In this exercise I search 10 crystals of space group P6_3/mmc for an effective hole mass of 0.17 mₑ, within 0.03 mₑ, calculating one candidate at a time with LDA in GPAW. Earlier calculations give the minimum direct gap for each candidate, as listed here.

| candidate | minimum direct gap (eV) |
|---|---|
| Li3P | 2.0 |
| MoS2 | 1.8 |
| WS2 | 1.9 |
| MoSe2 | 1.5 |
| GaBiO3 | 1.7 |
| BaLiAs | 0.7 |
| Rb2Te | 1.4 |
| LiNbS2 | 1.6 |
| BaLiBi | 0.5 |
| GaSe | 0.8 |

In earlier results for crystals of space group P6_3/mmc, the minimum direct gap and the effective hole mass mostly rise together: a larger minimum direct gap usually means a larger effective hole mass. I let this guide the search. I start with WS2. The calculation gives 0.64 mₑ. I need a lower value, so I go to a crystal with a smaller minimum direct gap. For Rb2Te, with 1.4 eV, I get 0.42 mₑ. A straight line through the last two results puts the target at a minimum direct gap of about 0.8 eV. Of the candidates left, GaSe comes nearest (0.8 eV), and it gives 0.19 mₑ. This is the crystal I was looking for, so the search ends after three runs.